### Finding a target formation energy among crystals that contain niobium

This search goes through 12 crystals that contain niobium to find a formation energy of -0.560 eV/atom, within 0.020 eV/atom. We calculate the formation energy with PBE+D3(BJ) in GPAW for one crystal at a time.

The following table collects the mean nearest-neighbour distance of the candidates, as earlier calculations give it.

| candidate | structure | mean nearest-neighbour distance (Å) |
|---|---|---|
| NbPtSe4 | C2/m | 2.56 |
| HfNbSn2S8 | Cm | 2.51 |
| Nb4Te3Se5 | P3m1 | 2.64 |
| NbReSeS3 | P3m1 | 2.44 |
| TaNbPdSe6 | Cm | 2.53 |
| NbReMo2S8 | P3m1 | 2.41 |
| Nb2TeS3 | P3m1 | 2.52 |
| NbWMo2S8 | P3m1 | 2.42 |
| NbTeS | P-3m1 | 2.56 |
| NbSbCl | P3m1 | 2.66 |
| Nb2Mo2Te3Se5 | Pm | 2.60 |
| Nb2TeSe3 | P3m1 | 2.62 |

Among crystals that contain niobium, a larger mean nearest-neighbour distance mostly goes with a higher formation energy, as earlier results show. The search uses this to choose its candidates.

Starting with Nb2TeS3, we find a formation energy of -0.985 eV/atom. The result lies below the target. We therefore turn to Nb4Te3Se5, whose mean nearest-neighbour distance of 2.64 Å is larger, and obtain -0.687 eV/atom. Too low, so we pick a crystal with a larger mean nearest-neighbour distance, namely NbSbCl at 2.66 Å. It yields -0.562 eV/atom. That matches the target of -0.560 eV/atom, and the search stops after three runs.